Calculations with r2SCAN in GPAW 26.7.0 are used to find the pressure at which SiO2 (Cc) attains a lattice parameter a of 4.7622 Å, to within 0.0200 Å. Calculations are available only at the settings 0, 3, 6 and 9 GPa.

A first calculation at 0 GPa yields 5.0602 Å. The value obtained so far is too high. Since pressure usually shortens the lattice parameters, the next run uses 3 GPa, which gives 4.9504 Å. Following a straight line through the two latest results leads to about 8.1 GPa. The nearest setting, 9 GPa, produces 4.7566 Å. The result therefore matches the target of 4.7622 Å within the tolerance, and no further runs are needed.

The runs are summarized below in the sequence in which they were made.

| pressure (GPa) | a (Å) |
|---|---|
| 0 | 5.0602 |
| 3 | 4.9504 |
| 9 | 4.7566 |